Finding the biaxial strain in the (100) plane that gives Lu4NbAlO10 (Cc) the minimum direct gap we want

We run the unnamed code with r2SCAN on Lu4NbAlO10 (Cc) and change the biaxial strain in the (100) plane until the minimum direct gap lands on 3.79 eV, within 0.01 eV. The geometry comes from another method: we relax each crystal structure with PBE before computing anything else. We can only run calculations at -3.6, -2.4, -1.2 and 0 %, so those are the settings we have to work with.

We begin with -2.4 %, which gives 3.83 eV. That lands above the target. To see which way to go, we run a second time at -3.6 % and get 3.79 eV. We are within the tolerance now, so we can stop. In total it takes two runs.